**Picking a crystal by density from crystals of space group I4/mmm**

Among 10 crystals of space group I4/mmm, I want the one whose density comes to 8.14 g/cm³ within 0.50 g/cm³. The density is calculated with r2SCAN in VASP 6.6.1, candidate by candidate.

I already have the mean atomic mass for each of them:

| candidate | mean atomic mass (u) |
|---|---|
| LaNi2As2 | 81 |
| W | 184 |
| ZrCo2Si2 | 53 |
| TiAl2 | 34 |
| BaPd2As2 | 100 |
| SrPd2As2 | 90 |
| MgN2 | 17 |
| NbW4 | 166 |
| Li3Pd | 32 |
| Cs2Pb2IBr5 | 121 |

I go by a trend from earlier results for crystals of space group I4/mmm: the ones with a higher mean atomic mass mostly also have a higher density.

First candidate: ZrCo2Si2. Its density comes out as 6.63 g/cm³. Since the value is too low, I pick LaNi2As2, whose mean atomic mass is higher at 81 u. Result: 7.83 g/cm³. It matches 8.14 g/cm³ within the tolerance, so this is the crystal I wanted.